Among 11 elemental crystals, I looked for one with a longitudinal speed of sound of 6.00 km/s within 0.09 km/s, calculating the longitudinal speed of sound with CHGNet 0.3.0 in the chgnet package for one candidate at a time.

From earlier calculations, I compiled the mean nearest-neighbour distance of all candidates, as listed below.

```json
[
  {"candidate": "Ac", "structure": "fcc", "mean nearest-neighbour distance (Å)": 4.01},
  {"candidate": "Zr", "structure": "fcc", "mean nearest-neighbour distance (Å)": 3.21},
  {"candidate": "Ni", "structure": "hcp", "mean nearest-neighbour distance (Å)": 2.48},
  {"candidate": "Ti", "structure": "P6/mmm", "mean nearest-neighbour distance (Å)": 2.72},
  {"candidate": "Al", "structure": "hcp", "mean nearest-neighbour distance (Å)": 2.83},
  {"candidate": "Zr", "structure": "P6/mmm", "mean nearest-neighbour distance (Å)": 2.99},
  {"candidate": "C", "structure": "P6_3/mmc", "mean nearest-neighbour distance (Å)": 1.54},
  {"candidate": "Sc", "structure": "fcc", "mean nearest-neighbour distance (Å)": 3.27},
  {"candidate": "Ta", "structure": "bcc", "mean nearest-neighbour distance (Å)": 2.88},
  {"candidate": "Ni", "structure": "fcc", "mean nearest-neighbour distance (Å)": 2.48},
  {"candidate": "V", "structure": "bcc", "mean nearest-neighbour distance (Å)": 2.59}
]
```

For elemental crystals, previous results indicate that the longitudinal speed of sound is mostly lower when the mean nearest-neighbour distance is larger. This guided my selection. My first calculation was for Sc, giving 4.49 km/s. With the result too low, I selected Zr (P6/mmm), which has a smaller mean nearest-neighbour distance of 2.99 Å. It yielded 4.09 km/s. The result for Zr (P6/mmm) moved away from the target, contrary to the rule of thumb, so the mean nearest-neighbour distance is evidently not all that matters. I continued the search nonetheless. Since the result is below the target, the next candidate was V, with a smaller mean nearest-neighbour distance of 2.59 Å. This gave 5.97 km/s. This agrees with 6.00 km/s within the tolerance, so no further candidates needed to be examined.